Goal: a band gap of 4.371 eV, within 0.200 eV, among 12 crystals of space group I-42m. Candidates are calculated singly with r2SCAN in GPAW. Earlier calculations give the formation energy of each candidate:

\begin{tabular}{lr}
\hline
candidate & formation energy (eV/atom) \\
\hline
Al2SnPbO6 & -2.17 \\
BaSrHf2O6 & -3.63 \\
Mo3P & -0.36 \\
Cu2HgPbTe4 & -0.17 \\
Rb3TaO8 & -1.56 \\
Al4As3P & -0.66 \\
ZnCu2SiTe4 & -0.24 \\
BaCaZr2O6 & -3.55 \\
AgAu2PSe4 & 0.00 \\
BeCdSn2As4 & -0.22 \\
ZnAg2GeS4 & -0.47 \\
Cu3SbSe4 & -0.23 \\
\hline
\end{tabular}

Earlier results for crystals of space group I-42m show that those with a higher formation energy mostly have a smaller band gap. This guides the choice of the next candidate.

1. We start with Al2SnPbO6 and obtain 0.772 eV.
2. Below the target: the next choice is BaSrHf2O6, with a lower formation energy of −3.63 eV/atom, giving 4.445 eV.

This crystal is the one sought, and the search ends.